Finding the pressure that gives Cs2AuBiBr6 (P4/mmm) the wanted change in volume per atom

The task is to find out at which pressure the change in volume per atom of Cs2AuBiBr6 (P4/mmm) equals -6.6 %, within 0.4 %, using calculations with PBEsol in GPAW. The available settings are 1, 2, 3 and 4 GPa, and runs can only be done at these values.

The first run, at 1 GPa, gives -3.6 %. Here is what we know so far: the first run used the end of the range, and its value is too high. The remaining settings all lie on one side of it. Trying 3 GPa next, we get -8.8 %.

A linear estimate based on the last two runs points to about 2.2 GPa. At 2 GPa, the nearest available setting, the result is -6.4 %. This result is within the tolerance, and we are done after three runs.

To sum up, this table shows each run we made, in the same order as in the text.

| pressure (GPa) | change in volume (%) |
|---|---|
| 1 | -3.6 |
| 3 | -8.8 |
| 2 | -6.4 |